At which biaxial strain in the (001) plane does Mg2Si (antifluorite) reach a volume per atom of 20.003 Å³, within 0.040 Å³? PET-MAD-S 1.6+D3(BJ) calculations in UPET 0.3.1 answer this. The available settings are -2.4, -1.6, -0.8 and 0 %, and no others.

The run at 0 % comes out at 20.757 Å³. The value is too high. Since stretching a crystal usually gives it more volume, the next setting is -0.8 %, which gives 20.495 Å³. Drawing a straight line through the last two results gives roughly -2.30 %. The closest setting, -2.4 %, yields 19.981 Å³. -2.4 % meets the target with 19.981 Å³. Total: three runs.